Which of 12 crystals of space group P-3m1 has a product of resistivity and mean free path of 10.8 ×10⁻¹⁶ Ω m², within 0.3 ×10⁻¹⁶ Ω m²? To answer this, the product of resistivity and mean free path is computed for each candidate in turn, with PBE in VASP. The volume per atom of each candidate, known from earlier calculations, is listed in the following table.

| candidate | volume per atom (Å³) |
|---|---|
| Al3Ni2Ru | 12.64 |
| In3Ni2 | 18.28 |
| BeAl2Ni3 | 11.17 |
| CoIr | 13.02 |
| W2Mo | 16.05 |
| Al3Ni2 | 13.88 |
| Ti3CN2 | 9.79 |
| Ru2Ge3 | 16.09 |
| TiTa2C3 | 10.91 |
| Al3Ru | 15.45 |
| In3Pd2 | 20.72 |
| Ga3Ni2 | 14.16 |

Among crystals of space group P-3m1, earlier calculations indicate that those with a larger volume per atom generally also have a larger product of resistivity and mean free path, and the selection was made on this basis.

The first calculation, for TiTa2C3, yields a product of resistivity and mean free path of 8.9 ×10⁻¹⁶ Ω m².

To raise the result, a candidate with a larger volume per atom is selected: Al3Ni2Ru (12.64 Å³), giving 10.8 ×10⁻¹⁶ Ω m².

Al3Ni2Ru yields 10.8 ×10⁻¹⁶ Ω m², which satisfies the target of 10.8 ×10⁻¹⁶ Ω m², and the search ends after two runs.